## Among crystals of space group P2/c, a crystal with the wanted density

Among 10 crystals of space group P2/c, we look for one whose density comes to 5.191 g/cm³, with a tolerance of 0.200 g/cm³. We compute the density candidate by candidate, using PET-OMAD-S in UPET.

The following table gives the mean atomic mass for each candidate, which is known before the search.

| candidate | mean atomic mass (u) |
|---|---|
| ZnWO4 | 52.2 |
| ZnMoO4 | 37.6 |
| Ta2Pd5Ir5 | 154.6 |
| SiSn | 73.4 |
| YTaSe4 | 97.6 |
| MgWS4 | 56.1 |
| YScAlN3 | 33.8 |
| Ti2Si3Ge | 42.1 |
| TaNbSb4 | 126.8 |
| NbGaO4 | 37.8 |

Earlier results show a trend for crystals of space group P2/c. When their mean atomic mass is higher, their density is mostly higher as well, so I let this guide the choice. Our first calculation treats NbGaO4 and gives a density of 5.914 g/cm³. This is above the target, so we pick a crystal with a lower mean atomic mass next: YScAlN3, with a mean atomic mass of 33.8 u. It gives 4.975 g/cm³. With the result below the target, we turn to a higher mean atomic mass. The candidate ZnMoO4 has a mean atomic mass of 37.6 u and gives 5.750 g/cm³. The search toward the target of 5.191 g/cm³ ends without a match. Based on the results and the rule I follow, the mean atomic mass should lie between 33.8 u and 37.6 u, but none of the candidates I have not yet tried falls there. The closest value belongs to YScAlN3: 4.975 g/cm³.